Looking for an ionisation energy of 5.692 eV within 0.200 eV among 13 films that contain silicon, calculating one candidate at a time with PBE in GPAW.

From earlier calculations we already know the band gap for every candidate. Here they are:

```json
[
  {"candidate": "SiO2(110)", "crystal structure": "C222_1", "film": "4.4 Å", "band gap (eV)": 5.37},
  {"candidate": "Si4GeSn(100)", "crystal structure": "Imm2", "film": "4.0 Å, H-capped", "band gap (eV)": 1.53},
  {"candidate": "SiGe2Sn(110)", "crystal structure": "I-42d", "film": "8.3 Å, H-capped", "band gap (eV)": 1.02},
  {"candidate": "SiGe3Sn2(11-20)", "crystal structure": "P3m1", "film": "4.2 Å, H-capped", "band gap (eV)": 1.64},
  {"candidate": "K2SiF6(110)", "crystal structure": "Fm-3m", "film": "11.7 Å", "band gap (eV)": 6.70},
  {"candidate": "Si2C(100)", "crystal structure": "Imm2", "film": "6.5 Å", "band gap (eV)": 0.34},
  {"candidate": "BaAl2Si2(010)", "crystal structure": "Pnma", "film": "4.3 Å", "band gap (eV)": 0.44},
  {"candidate": "HfSiC2(11-20)", "crystal structure": "P6_3mc", "film": "8.3 Å", "band gap (eV)": 1.08},
  {"candidate": "SnSiO4(100)", "crystal structure": "I-4", "film": "8.0 Å", "band gap (eV)": 3.01},
  {"candidate": "ZnSiAsP(11-20)", "crystal structure": "R3m", "film": "3.9 Å", "band gap (eV)": 0.49},
  {"candidate": "Si2Sn(11-20)", "crystal structure": "P-3m1", "film": "6.2 Å, H-capped", "band gap (eV)": 1.48},
  {"candidate": "ZnSiN2(010)", "crystal structure": "Pna2_1", "film": "15.8 Å", "band gap (eV)": 2.52},
  {"candidate": "Si2SeC2O7(010)", "crystal structure": "–", "film": "8 Å, Se at the surface", "band gap (eV)": 2.32}
]
```

Among films that contain silicon, a larger band gap mostly goes with a higher ionisation energy in earlier results. We use that to guide the choice. First candidate: Si2C(100), with an ionisation energy of 5.183 eV. Too low, so we chose HfSiC2(11-20), with a larger band gap of 1.08 eV. It gives 3.811 eV. The result for HfSiC2(11-20) goes against the guide, so there is more at play than band gap. We keep going. With the value below the target, SnSiO4(100) is tried next for its larger band gap of 3.01 eV. The result is 8.366 eV. A straight line through the last two results puts the target at a band gap of about 1.88 eV. Of those left, SiGe3Sn2(11-20) (1.64 eV) is closest, and it gives 4.984 eV. Linear estimate: a band gap of about 1.93 eV. The nearest remaining candidate is Si2SeC2O7(010) at 2.32 eV, which gives 5.590 eV. This one fits 5.692 eV within the tolerance, so the search ends here after five runs.